Goal: find the share of Te replaced by S at which the maximum zone-centre vibration frequency of CdTe (zinc blende) reaches 272.02 cm⁻¹, within 4.00 cm⁻¹. Calculated with PBEsol in the unnamed code. We can compute at 0, 25, 50, 75 and 100 % and at no other settings.

At 0 % the value is 147.11 cm⁻¹.

Too low at the first run, which sat at the edge of the settings. So we can only go one way. The next run uses 50 %. Result: 251.77 cm⁻¹.

Closer, still short. Further to 75 %. Result: 263.79 cm⁻¹.

From a straight line through the last two results: about 92 %. Nearest setting, 100 %, gives 285.01 cm⁻¹.

75 % and 100 % are neighbours, and the target of 272.02 cm⁻¹ falls between their results. Neither is close enough. The search ends without a match. Best is 75 %, at 263.79 cm⁻¹. Linear interpolation gives about 85 % for the target.